**Finding the pressure at which ScInO3 (C2/m) has a given minimum direct gap**

We want the minimum direct gap of ScInO3 (C2/m) to be 3.076 eV, within 0.010 eV. The question is which pressure gives this. Calculations with PBEsol in GPAW answer it. Calculations are available only at 0, 2.5, 5 and 10 GPa.

First, a run at 5 GPa. This gives 3.156 eV. We are too high, but one run cannot show the way. The next run is at 0 GPa. It gives 2.994 eV. A linear estimate from the last two runs gives about 2.5 GPa. The nearest available setting is 2.5 GPa. There we get 3.079 eV. This meets the target of 3.076 eV within the tolerance. The search took three runs.